## Finding a crystal with a required Fermi velocity among crystals that contain calcium

Here we search 8 crystals that contain calcium for one with a Fermi velocity of 4.108 ×10⁵ m/s, accepting a deviation of 0.050 ×10⁵ m/s. The calculations, made one candidate at a time, use PBE in SIESTA. Before these calculations were made, the structures were relaxed with PBEsol. We already know the mean atomic mass of all candidates. It is listed below.

```
candidate  structure  mean atomic mass (u)
CaLiAlAu       F-43m                 67.74
CaLiAlCu       F-43m                 34.39
Ca2GaAg         Amm2                 64.44
CaSi2           R-3m                 32.08
CaLiAlHg       F-43m                 68.65
Ca2ZnAg         Amm2                 63.35
CaHfZnIr       F-43m                119.04
CaLiAlAg       F-43m                 45.47
```

It helps to know a trend seen in earlier results for crystals that contain calcium: a higher mean atomic mass usually comes with a higher Fermi velocity. We rely on this trend when picking candidates.

Our starting candidate is CaLiAlAu, whose Fermi velocity is found to be 5.293 ×10⁵ m/s. Since the value is too high, the next candidate should have a lower mean atomic mass. We take CaSi2 (32.08 u) and find 4.144 ×10⁵ m/s. Its value matches the target of 4.108 ×10⁵ m/s within the tolerance, so this crystal is the one we sought.